### Which of the crystals that contain nitrogen has the band gap I need

I looked for a crystal among 9 crystals that contain nitrogen with a band gap of 4.78 eV, give or take 0.10 eV. Each candidate was calculated in turn with TASK in GPAW 26.7.0. Before these calculations, the structures had been relaxed with PBEsol.

I had the mean atomic mass for every candidate beforehand. Here it is:

```
candidate    structure  mean atomic mass (u)
YScBN3            Imm2                 31.12
YScAlN3           Imm2                 33.81
AlBN2           Pmc2_1                 16.45
PtN2              Pa-3                 74.36
Hf3Si3N8            C2                 52.27
SiGePbN4    I2_12_12_1                 51.99
SiGe5N8            I-4                 35.95
Mg2SiGeN4          I-4                 25.67
AlN        zinc blende                 20.49
```

I chose the next candidate using a trend from earlier results for crystals that contain nitrogen: where the mean atomic mass is higher, the band gap is mostly smaller.

The search starts at YScAlN3, whose band gap is 1.42 eV. To bring the value up I chose AlBN2, with a lower mean atomic mass (16.45 u). It gives 5.41 eV. Drawing a straight line through the last two results points to a mean atomic mass near 19.19 u. I ran AlN, with 20.49 u, and got 4.63 eV. After three runs, the search ends without a match. Going by the results so far and the rule I used to pick candidates, the crystal I am after should have a mean atomic mass between 16.45 u and 20.49 u, but none of the untried candidates falls in that range. The closest I got was AlN, at 4.63 eV.